The task is to find, among 8 films that contain gallium, one with a band gap of 1.112 eV, to within 0.090 eV. Each candidate is calculated separately with HSE06 in VASP.

The following table collects the mean nearest-neighbour distance of the candidates from earlier calculations.

| candidate | crystal structure | film | mean nearest-neighbour distance (Å) |
|---|---|---|---|
| Ga4CdSb4S(11-20) | R3m | 4.3 Å | 2.523 |
| AlGa2As2P(010) | Imm2 | 17.8 Å | 2.393 |
| Al3Ga3Sb2As3P(010) | Cm | 6.1 Å | 2.453 |
| Ga2In3P5(100) | I-4m2 | 4.0 Å | 2.389 |
| GaBN2(11-20) | P3m1 | 7.2 Å | 1.599 |
| Al4GaAsP4(010) | Cm | 5.8 Å | 2.345 |
| ScGaN2(10-10) | R-3m | 5.4 Å | 1.922 |
| GaSiO3(10-10) | P-31m | 8.1 Å | 1.727 |

For films that contain gallium, previous results suggest a simple guide: where the mean nearest-neighbour distance is larger, the band gap is mostly smaller. The candidates are picked with this in mind. We begin with GaBN2(11-20). Its band gap comes out as 3.320 eV. Since the result lies above the target, we turn to a crystal with a larger mean nearest-neighbour distance. This is Al4GaAsP4(010), at 2.345 Å, and it gives 1.104 eV. This is close enough to 1.112 eV, so this crystal is the answer to the search.